At which biaxial strain in the (001) plane does the density of CdGeH2O4 (Pm) reach 5.848 g/cm³, within 0.007 g/cm³? This is answered with PBEsol calculations in GPAW. The available settings are -1, -0.5, 0, +0.5 and +1 %. Runs at other values are not possible.

A first calculation at -0.5 % gives 5.878 g/cm³. Current value: too high. Because stretching a crystal usually lowers its density, the search moves toward +0.5 %. Result: 5.804 g/cm³. The linear estimate from the last two runs is about -0.09 %. The nearest setting that can be used is 0 %. It gives 5.844 g/cm³. The result falls within the tolerance. No further runs are needed.

Below is the full list of runs, in the same order as they were made.

| strain (%) | density (g/cm³) |
|---|---|
| -0.5 | 5.878 |
| 0.5 | 5.804 |
| 0 | 5.844 |